Calculations with SevenNet-l3i5, run in SevenNet 0.13.0, are used to find the pressure at which HfTi2Pb3O9 (Cmmm) has a density of 8.710 g/cm³ to within 0.020 g/cm³. Calculations are restricted to 0, 2, 4 and 8 GPa, with no values in between.

At 8 GPa, the first result is 9.129 g/cm³. So far the value is too high. It is known that pressure raises the density. Accordingly, 4 GPa is tried next and gives 8.934 g/cm³.

Drawing a straight line through the last two results gives about −0.6 GPa, so the next run is at 0 GPa, the nearest setting. It gives 8.717 g/cm³. The result is close enough to the target, and no further runs are needed.